## On finding a specified density among crystals of space group Cmmm that contain silicon

This section searches 10 crystals of space group Cmmm that contain silicon for a density of 6.689 g/cm³ within 0.200 g/cm³, calculating one candidate at a time with PBE in the unnamed plane-wave code. The following table lists the candidates together with the mean atomic mass of each, already known.

| candidate | mean atomic mass (u) |
|---|---|
| Mg8Si4H | 23.68 |
| Si6Ge | 34.45 |
| GaSi3S2 | 36.35 |
| Zn2Si2N | 40.19 |
| Co2Si | 48.65 |
| WSi2 | 80.00 |
| SrSi4 | 39.99 |
| Ni3Mo2Si | 66.01 |
| Li3Si2N | 15.17 |
| BaSi2C2 | 43.50 |

Earlier results for crystals of space group Cmmm that contain silicon show that those with a higher mean atomic mass mostly have a higher density. This guides the choice of the next candidate.

The search begins with Si6Ge. Its density is 3.478 g/cm³.

The result falls short of the target. The next candidate is therefore WSi2, whose mean atomic mass is higher at 80.00 u. Its result is 6.649 g/cm³.

The crystal sought has thereby been found, after two runs in total.